Aim: a crystal among 13 crystals of space group P2/m that contain oxygen with a transverse speed of sound of 3.566 km/s, within 0.090 km/s. Method: MACE-MPA-0 in MACE, one candidate at a time.

Earlier calculations give the following volume per atom for the candidates.

| candidate | volume per atom (Å³) |
|---|---|
| InCu7O4 | 14.2 |
| ScIn3Cu4O8 | 14.1 |
| NaLiNi2O4 | 9.3 |
| Hf3GeO8 | 12.0 |
| Ca4SnPbO8 | 13.9 |
| ScAlCu2O4 | 11.7 |
| BaSrAs4O12 | 13.6 |
| NaLiCo2O4 | 9.2 |
| SiGe3O8 | 9.3 |
| Ti3TaO8 | 11.1 |
| SiGe2SnO8 | 10.0 |
| Y4PClO4 | 17.1 |
| Cd4SiSnO8 | 12.3 |

Among crystals of space group P2/m that contain oxygen, a larger volume per atom has mostly gone with a lower transverse speed of sound in earlier results. I let this guide my choice.

My first calculation is for SiGe2SnO8. It gives 4.623 km/s.

With the result above the target, I go to a larger volume per atom and calculate Hf3GeO8 (12.0 Å³). It gives 3.408 km/s.

Drawing a straight line through the last two results gives a volume per atom of about 11.7 Å³ for the target. Of those left, ScAlCu2O4 is closest, at 11.7 Å³. The result is 3.532 km/s.

This is the crystal sought. The search is complete.